Using VASP with PBEsol, substitution energy is calculated candidate by candidate to find which of 10 platinum-doped crystals reaches -0.99 eV within 0.20 eV.

Previously calculated values of the distance to the site's neighbours for all candidates are collected in the table that follows.

| candidate | crystal structure | defect | mean distance to neighbours (Å) |
|---|---|---|---|
| LiZn3SbO6 | R-3c | Pt-doped, cell of 44 atoms | 2.410 |
| NiSi2 | fluorite | Pt-doped, cell of 24 atoms | 2.448 |
| InAgS2 | I-42d | Pt-doped, cell of 32 atoms | 2.362 |
| PdTe2 | Pa-3 | Pt-doped, cell of 24 atoms | 2.702 |
| LiMgVO4 | Cmcm | Pt-doped, cell of 28 atoms | 2.068 |
| HfNi5 | F-43m | Pt-doped, cell of 24 atoms | 2.786 |
| Ba6Ni5O15 | R32 | Pt-doped, cell of 26 atoms | 2.012 |
| CoNi2Si6 | P-3m1 | Pt-doped, cell of 36 atoms | 2.449 |
| CoNiSi4 | P4/mmm | Pt-doped, cell of 24 atoms | 2.439 |
| CoSi2 | fluorite | Pt-doped, cell of 24 atoms | 2.451 |

Among platinum-doped crystals, a larger distance to the site's neighbours has mostly gone with a lower substitution energy in earlier results. The choice of candidates follows this trend.

1. For Pt-doped NiSi2, the first candidate, the calculated substitution energy is 0.15 eV.
2. Next is Pt-doped CoNi2Si6, whose distance to the site's neighbours of 2.449 Å is larger. Its result is 0.12 eV.
3. A larger distance to the site's neighbours is needed, and Pt-doped CoSi2 (2.451 Å) is calculated next, returning 0.18 eV.
4. For Pt-doped CoSi2, the value departs from the target despite the guidance from distance to the site's neighbours. Other factors evidently matter, and the search goes on. Since the value is too high, Pt-doped PdTe2 is tried next, having a larger distance to the site's neighbours of 2.702 Å. It yields 0.08 eV.
5. Next is Pt-doped HfNi5, whose distance to the site's neighbours of 2.786 Å is larger. Its result is -1.09 eV.

With this, the crystal sought is found after five runs.